## Search of crystals that contain tellurium for a crystal of given formation energy

Question: which of 11 crystals that contain tellurium reaches a formation energy of −0.55 eV/atom, within 0.05 eV/atom? I compute candidates one by one using PBE in CP2K 2026.2.

The mean atomic mass is already known for each candidate, as listed below.

| candidate | mean atomic mass (u) |
|---|---|
| MoTeO6 (Cmmm) | 40 |
| Li3NbTeS3 (R3m) | 42 |
| Na2Li2TeO (R-3m) | 34 |
| Hf4TeSe2S5 (Cm) | 97 |
| GaAuTe2 (C2/m) | 130 |
| Sb3Te4 (P6_3/m) | 125 |
| Mn4TeSe3 (Pmm2) | 73 |
| Hg4TeSeS2 (P3m1) | 134 |
| YAgTeO (P3m1) | 85 |
| GeSn4Te4Se (I4mm) | 114 |
| CsTeSeO6 (Imma) | 48 |

Among crystals that contain tellurium, a higher mean atomic mass has mostly gone with a higher formation energy in earlier results. This guides which candidate I try next.

Starting with CsTeSeO6, I obtain −0.72 eV/atom. That is too low, so I turn to a crystal with a higher mean atomic mass: Mn4TeSe3, at 73 u. It gives −0.52 eV/atom. This is the crystal I was looking for, so the search ends here.